The target is a shear modulus of 159.71 GPa for Al2O3 (R-3c), to within 0.50 GPa. Runs with PBEsol in VASP at different values of the pressure are used to locate it. The available settings for this search are 0, 1.5, 3, 4.5 and 6 GPa, so the answer has to be taken from these alone.

We begin at 0 GPa, which yields 154.43 GPa.

With the first run at the extreme setting and its value too low, there is no room to move outward. The search proceeds with 1.5 GPa and obtains 156.95 GPa.

Drawing a straight line through the two most recent points gives roughly 3.1 GPa for the target. The closest setting we can use is 3 GPa, and it yields 159.77 GPa.

Since this matches the target of 159.71 GPa within the tolerance, no further runs are needed.

For reference, every run from the preceding steps is collected here in chronological order.

```
pressure (GPa)  shear modulus (GPa)
0                            154.43
1.5                          156.95
3                            159.77
```